Using GPAW 26.7.0 with HSE06@PBE, we go through 10 crystals that contain nitrogen, one at a time, to find a minimum direct gap of 4.81 eV within 0.10 eV. The crystal structures were relaxed beforehand with PBE. The table below gives the known mean atomic mass of each candidate.

| candidate | mean atomic mass (u) |
|---|---|
| InAlN2 (P-4m2) | 42 |
| InAlN2 (R-3m) | 42 |
| Ge3N4 (P31c) | 39 |
| YAlGa2N4 (P-42m) | 39 |
| Si3N4 (P6_3/m) | 20 |
| Ge3Sn3N8 (Imm2) | 49 |
| Si2GeN4 (I-42d) | 26 |
| Hf5SiN8 (R-3m) | 74 |
| NbNO (I4_1md) | 41 |
| Ge2SnN4 (Imma) | 46 |

Earlier results give us a hint for crystals that contain nitrogen. Those whose mean atomic mass is higher mostly have a minimum direct gap that is smaller, so we pick candidates with that in mind.

The first candidate is Hf5SiN8, with a minimum direct gap of 2.41 eV.

We need to go up, so we try a lower mean atomic mass: Ge3Sn3N8 at 49 u, which gives 1.25 eV.

The result for Ge3Sn3N8 moved away from the target, against the rule of thumb, so the mean atomic mass is not all that counts. The search goes on. With the result below the target, the next choice is Si3N4, which has a lower mean atomic mass of 20 u. Its result is 5.96 eV.

From a straight line through the last two points, the target should sit at a mean atomic mass of about 27 u. Si2GeN4, at 26 u, is the closest one left and gives 4.76 eV.

This is close enough, so the search ends with this crystal after four runs.